## Finding the share of As replaced by Sb that gives InAs (zinc blende) a chosen mean nearest-neighbour distance

Which share of As replaced by Sb gives InAs (zinc blende) a mean nearest-neighbour distance of 2.708 Å? A deviation of up to 0.009 Å is accepted. The mean nearest-neighbour distance is calculated with PBE in GPAW 26.7.0. Calculations can be done for 0, 25, 50, 75 and 100 % and for no other setting.

We start at 0 % and get 2.674 Å. The value from the first run is too low. That run used an extreme setting, so every remaining setting lies on one side. We try 50 % next and get 2.740 Å.

A straight line through the last two runs reaches the target near 26 %. The nearest available setting is 25 %, which gives 2.708 Å. Close enough to the target of 2.708 Å. The search ends after three runs.